Among 12 crystals of space group P4/nmm, we look for a volume per atom of 13.5 Å³. Anything within 0.5 Å³ will do. The volume per atom comes from CHGNet 0.3.0 calculations in the chgnet package, done for one candidate after another. The table below lists the mean atomic mass of each candidate. These values are already known.

```
candidate,mean atomic mass (u)
HfPbN2,103
ZrPbN2,82
TaVO5,45
BaMnSbF,83
MnPbAsF,89
TiPbN2,71
LaNiBN,56
AgPd,107
TiAlN2,26
Pb2TeS,144
LaCuPO,62
GdCuSb2,116
```

Among crystals of space group P4/nmm, a higher mean atomic mass mostly goes with a larger volume per atom. This guides our choice. Our first calculation is for ZrPbN2. It gives 17.0 Å³. Since the value exceeds the target, the next candidate should have a lower mean atomic mass. This is TiPbN2, at 71 u, which yields 14.8 Å³. Draw a straight line through the last two results. It puts the target at a mean atomic mass of about 64 u. Of the candidates left, LaCuPO comes nearest, at 62 u. It gives 17.1 Å³. LaCuPO did not behave as the rule of thumb predicts. Its result lies further from the target. So more than the mean atomic mass is at play. On to the next step. Since the value exceeds the target, the next candidate should have a lower mean atomic mass. This is TaVO5, at 45 u, which yields 13.8 Å³. This crystal is the one we were looking for.